# Screening crystals of space group P3m1 by effective electron mass

Among 11 crystals of space group P3m1, the aim is one with an effective electron mass of 0.57 mₑ, within 0.04 mₑ. Candidates are calculated one after another with PBE in CP2K 2026.2. These values rest on structures relaxed with PBEsol.

For each candidate, the minimum direct gap is known from previous calculations:

| candidate | minimum direct gap (eV) |
|---|---|
| Si4GeC5 | 3.112 |
| Y3Sc2GaN6 | 0.904 |
| Hg2Pb2SeS3 | 0.343 |
| ZrSi2SnO8 | 3.103 |
| Zn6CdHgS8 | 0.912 |
| SiSnC2 | 2.425 |
| YScN2 | 1.966 |
| ZnSnSe2 | 0.961 |
| Hf3SnO8 | 4.034 |
| AlGaB2N4 | 2.968 |
| WMoTeO9 | 1.587 |

For crystals of space group P3m1, earlier results show a larger effective electron mass mostly in those with a larger minimum direct gap. The search follows this.

The first candidate is YScN2, with an effective electron mass of 0.71 mₑ.

Too high. I moved to a smaller minimum direct gap with WMoTeO9 (1.587 eV), which gives 0.54 mₑ.

WMoTeO9 gives 0.54 mₑ, which meets the target. The search took two runs.